The question addressed is which of 10 crystals of space group R-3m reaches a bulk modulus of 152.4 GPa, within 8.0 GPa. The bulk modulus is obtained candidate by candidate from PET-MAD-S 1.6 calculations in UPET.

The table below lists the mean nearest-neighbour distance of the candidates, taken from earlier calculations.

\begin{tabular}{lr}
\hline
candidate & mean nearest-neighbour distance (Å) \\
\hline
Al4CuPt & 2.51 \\
Sb & 2.92 \\
Zr3Si3N8 & 1.89 \\
TaSiC2 & 2.10 \\
GaBiN2 & 2.27 \\
HfNb3N4 & 2.21 \\
NaInF4 & 2.17 \\
MgGa2As2 & 2.54 \\
HgGeTe2 & 3.00 \\
Pb2NCl & 2.73 \\
\hline
\end{tabular}

In earlier results for crystals of space group R-3m, the crystals with a larger mean nearest-neighbour distance mostly have a lower bulk modulus. The search makes use of this.

Sb is calculated first. Its bulk modulus is 34.0 GPa.

The value is below the target. A smaller mean nearest-neighbour distance is therefore sought, and Al4CuPt (2.51 Å) is calculated next, giving 107.4 GPa.

A linear estimate from the two latest results gives a mean nearest-neighbour distance of approximately 2.26 Å. Of the candidates not yet calculated, GaBiN2 lies nearest at 2.27 Å, and it yields 181.0 GPa.

The screening stops here without a result. Taken together, the computed values and the selection rule indicate a mean nearest-neighbour distance between 2.27 Å and 2.51 Å for the wanted crystal, and none of the candidates still untried lies in that range. The value closest to the target of 152.4 GPa was 181.0 GPa, obtained for GaBiN2.